Using tblite with GFN1-xTB, we looked for the pressure at which GaInP2 (R3m) attains a lattice parameter c of 19.978 Å, accepting results within 0.006 Å. Runs are available at 0, 0.5, 1 and 1.5 GPa and at no other settings.

At 0 GPa, the starting point, the result is 20.100 Å.

The value so far is too high. Since pressure usually shortens the lattice parameters, the next run moved to 0.5 GPa, which gave 20.058 Å.

The linear estimate based on the last two runs is about 1.45 GPa. Running at 1.5 GPa, the nearest setting on offer, gives 19.979 Å.

This is within the tolerance of the target value, so the search ends here after three runs.